# Search among crystals of space group P3m1 for a wanted band gap

Aim: among 9 crystals of space group P3m1, find one with a band gap of 1.9 eV, within 0.1 eV. Candidates are calculated one by one with HSE06+D3 in VASP.

The table gives the known mean atomic mass of each candidate.

```
candidate    mean atomic mass (u)
Si4Se7S                        58
In2TeSe                       109
Ga7InTe3Se5                    86
AlSnPS                         52
Al2TeSe                        65
Zr2Sn2SeS7                     60
AlSiPS                         30
Sn4TeS7                        69
AlGePS                         41
```

Guide for the search: in crystals of space group P3m1, earlier results pair a higher mean atomic mass mostly with a smaller band gap.

First candidate: AlGePS, with a band gap of 1.7 eV.

Being below the target, this result points to a crystal with a lower mean atomic mass. AlSiPS, whose mean atomic mass is 30 u, gives 1.9 eV.

That matches the target within tolerance. The search ends with this crystal.